The electron affinity of sheets that contain selenium and the choice of a candidate

Calculations with HSE06 in VASP, made for one candidate at a time, are to find which of 12 sheets that contain selenium has an electron affinity of 4.98 eV, within 0.05 eV. Before these calculations, the structures were relaxed with PBE.

Previous calculations provide the band gap for all candidates.

| candidate | band gap (eV) |
|---|---|
| Hf3Te2SeS3 | 0.850 |
| ZrHfSeS3 | 1.661 |
| TiMoTe2Se2 | 0.392 |
| As2Se3 | 2.583 |
| Zr3HfTe4Se4 | 0.221 |
| ZrHf3Se8 | 1.268 |
| Pt3Se2S4 | 2.330 |
| La2MnTe2Se2 | 2.234 |
| La2Se2O | 0.980 |
| Al2SeS | 2.826 |
| Mg2SnTeSe6 | 1.563 |
| BiSbSeS2 | 1.172 |

The choice of candidates rests on earlier results for sheets that contain selenium: in these, a larger band gap usually comes with a smaller electron affinity. For Mg2SnTeSe6, the first candidate, the calculated electron affinity is 4.41 eV. To raise the value, a crystal with a smaller band gap is needed. TiMoTe2Se2, with 0.392 eV, gives 5.02 eV. The result agrees with 4.98 eV within the tolerance, which identifies this crystal as the one sought.